The aim here is to find the pressure at which the volume per atom of In2NiAg (P3m1) reaches 16.1 Å³ within 0.1 Å³, using PBEsol calculations in VASP 6.6.1. Runs are available at 0, 4, 8, 12 and 16 GPa and at no other settings, which means the setting in question can only be one of these.

At 0 GPa, the first value obtained is 18.6 Å³. It is known that pressure lowers the volume per atom. With the current value too high, this pointed the search toward 8 GPa, and the run there gave 17.1 Å³.

A straight line through the last two runs reaches the target at about 13.3 GPa, so the nearest available setting, 12 GPa, is taken next and gives 16.6 Å³. Drawing a straight line through the two most recent points puts the target at roughly 16.0 GPa, and the run at 16 GPa, the nearest available setting, yields 16.2 Å³. Since the value is within the tolerance, the search ends at this run, having used four runs in total.